Among 13 crystals of three elements, we look for one with a volume per atom of 49.099 Å³, within 1.000 Å³. Each candidate is calculated in turn with PBE in VASP 6.6.1.

The table below gives the known mean atomic mass of every candidate.

```
candidate	mean atomic mass (u)
MgZr2O3 (Fmmm)	42
Na3ZrB (P6_3/mmc)	34
CsSnI3 (P4mm)	126
Sn2TeO3 (P6mm)	69
Na2Al2O (P6mm)	23
Zr4TiC5 (P-1)	47
Sn2As2Te (P6/mmm)	103
Sr4AgRu (P6/mmm)	93
NaPtCl3 (cubic perovskite)	65
K2BePd2 (I4/mmm)	60
Sc2AlP3 (P-4m2)	35
ScAlN2 (I4_1/amd)	25
Si3Sb2Te (Immm)	76
```

Among crystals of three elements, a higher mean atomic mass has mostly gone with a larger volume per atom in earlier results, and the search uses this. The first candidate is NaPtCl3, with a volume per atom of 24.074 Å³. To raise the result, we choose CsSnI3, whose mean atomic mass of 126 u is higher. The calculation gives 49.736 Å³. With a value this close to the target of 49.099 Å³, this crystal is the answer, found after two runs.